The ionisation energy of 16 films with (100) faces is calculated one candidate after another with LDA in VASP 6.6.1, until one is within 0.100 eV of 8.664 eV. Structural relaxation had been carried out beforehand with r2SCAN.

The following table gives the band gap of every candidate. These values come from earlier calculations.

```
candidate         crystal structure              film  band gap (eV)
ScTaO4(100)                   I-4m2             3.9 Å          4.067
NbCrO4(100)                   I-4m2             7.7 Å          0.165
Si3Sn(100)                     P2/m  11.4 Å, H-capped          0.465
ZrTiO4(100)                    Pmma             9.7 Å          2.132
CO2(100)                   P4_12_12             6.0 Å          4.668
ZnSn2O3(100)                   C2/m             8.9 Å          1.897
MgSb2O6(100)               P4_2/mnm             7.1 Å          1.830
TiGeO4(100)                 P-42_1m             9.1 Å          1.937
Al2Ga3Sb4As(100)               Imm2             8.6 Å          0.441
MgGa2SiN4(100)                I-42m            11.4 Å          0.198
GeSiC2(100)                   P-4m2  11.0 Å, H-capped          1.817
SrCaTi2O6(100)                I-42m            10.8 Å          2.485
Sc2GeTe4(100)                 I-4m2             8.7 Å          0.522
MgZn2Te3(100)                  Imm2             4.4 Å          2.459
Sr2ZrTiO6(100)                 I4/m            11.2 Å          2.917
Li2CN2(100)                  I4/mmm             5.5 Å          3.349
```

The choice was guided by earlier results for films with (100) faces, in which a larger band gap mostly comes with a higher ionisation energy.

1. MgZn2Te3(100) is calculated first. Its ionisation energy is 5.764 eV.
2. The result is too low, so a crystal with a larger band gap is chosen next: CO2(100), with 4.668 eV. It gives 8.601 eV.

CO2(100) meets the target with 8.601 eV.